## Search among crystals that contain indium for a specified effective hole mass

Among 11 crystals that contain indium, the one with an effective hole mass of 0.56 mₑ, within 0.02 mₑ, was sought. The effective hole mass was calculated for one candidate at a time with HISS in the unnamed plane-wave code.

Earlier calculations have provided the band gap for each candidate. These values are given below.

```json
[
  {"candidate": "Zn3In3As2PTe3", "structure": "Cm", "band gap (eV)": 1.47},
  {"candidate": "Al2GaIn2As5", "structure": "R3m", "band gap (eV)": 1.42},
  {"candidate": "Al2GaIn2N5", "structure": "R3m", "band gap (eV)": 2.74},
  {"candidate": "Y2Sc2InN5", "structure": "C2/m", "band gap (eV)": 2.31},
  {"candidate": "InCuO2", "structure": "R-3m", "band gap (eV)": 2.68},
  {"candidate": "Al2GaIn2P5", "structure": "R3m", "band gap (eV)": 2.22},
  {"candidate": "In6SbAs4P", "structure": "P3m1", "band gap (eV)": 0.36},
  {"candidate": "Al2GaInB2Sb6", "structure": "C2", "band gap (eV)": 0.63},
  {"candidate": "Zn3In3AsP2Te3", "structure": "Cm", "band gap (eV)": 1.59},
  {"candidate": "Al2GaIn2Sb5", "structure": "R3m", "band gap (eV)": 0.92},
  {"candidate": "Sc2Al2InN5", "structure": "C2/m", "band gap (eV)": 3.67}
]
```

Earlier results for crystals that contain indium show that those with a larger band gap mostly have a larger effective hole mass. This relation was used to guide the choice of candidates.

First, Zn3In3AsP2Te3 was calculated, yielding an effective hole mass of 0.21 mₑ.

As the value fell short of the target, Al2GaIn2P5, whose band gap is larger at 2.22 eV, was calculated next and gave 0.30 mₑ.

Too low a result led to the choice of a crystal with a larger band gap, namely InCuO2 (2.68 eV), which yielded 2.28 mₑ.

A straight line through the last two results places the target at a band gap of about 2.28 eV. Of the remaining candidates, Y2Sc2InN5 comes nearest (2.31 eV), and it gave 0.64 mₑ.

The search was concluded without a match. On the basis of the results obtained and the rule by which the search was guided, the sought crystal would be expected to have a band gap between 2.22 eV and 2.31 eV, but none of the remaining untried candidates falls in that range. The closest value found was that of Y2Sc2InN5, at 0.64 mₑ.